**Searching among crystals that contain germanium for a crystal with a chosen maximum zone-centre phonon frequency without LO shift**

Calculations at the PBEsol level in GPAW are used here to find, one by one, which of 15 crystals that contain germanium has a maximum zone-centre phonon frequency without LO shift of 749.1 cm⁻¹, within 30.0 cm⁻¹.

From earlier calculations, bulk modulus is already known for each candidate:

| candidate | structure | bulk modulus (GPa) |
|---|---|---|
| Ti2WGe6 | C222 | 151 |
| GeC3O8 | C2 | 93 |
| TiGeO4 | Cmmm | 234 |
| Ge2SeS | P4/mmm | 70 |
| Ge3Sn | P-6m2 | 60 |
| NiGe | CsCl type | 156 |
| AlGeP | P3m1 | 80 |
| Si7Ge | I-42m | 92 |
| CdGeO3 | R-3c | 206 |
| Ge4Se3S | P4/mmm | 69 |
| Ti2GeSnO8 | Cmm2 | 222 |
| GeSnO3 | cubic perovskite | 171 |
| TaSi3Ge4 | P-43m | 78 |
| BeCoNiGe | F-43m | 205 |
| Cr3Ge2 | P-6m2 | 196 |

In earlier results for crystals that contain germanium, bulk modulus and maximum zone-centre phonon frequency without LO shift mostly rise together: a higher bulk modulus goes with a higher maximum zone-centre phonon frequency without LO shift. This guides the choice.

The search begins with Ge2SeS, which gives 129.5 cm⁻¹.

Since the result is too low, Cr3Ge2 is chosen next for its higher bulk modulus of 196 GPa, and it gives 384.2 cm⁻¹.

The value lies below the target. A candidate with a higher bulk modulus is needed. TiGeO4, at 234 GPa, gives 808.1 cm⁻¹.

Next, Ti2GeSnO8 is chosen, since its bulk modulus of 222 GPa lies nearest to the 229 GPa given by a straight line through the last two results. It gives 785.0 cm⁻¹.

From the last two results, a straight line points to a bulk modulus of about 203 GPa. Closest to that is BeCoNiGe, with 205 GPa, which gives 374.9 cm⁻¹.

Joining the last two results by a straight line gives a bulk modulus of about 221 GPa. CdGeO3, with 206 GPa, is nearest among those left and yields 739.3 cm⁻¹.

This crystal is the one that was looked for, and the search ends here.